The aim was a band gap of 1.25 eV for MoS2 (2H-MoS2 type), within 0.03 eV, by adjusting the biaxial strain in the plane normal to [001]. All runs were r2SCAN+rVV10 calculations in the unnamed code. I should mention that I'm limited to -4.47, -3.15, -0.24, 0 and +2 %, and runs at any other setting aren't possible.

At 0 %, the starting point, the result was 1.01 eV. Since the result is below the target and one run says nothing about the direction, I ran a second calculation at −0.24 %, which came to 1.02 eV. A straight line through the last two runs reaches the target at about −5.76 %. The nearest available setting is −4.47 %, which gave 1.25 eV. That falls within the tolerance, so no further runs were needed.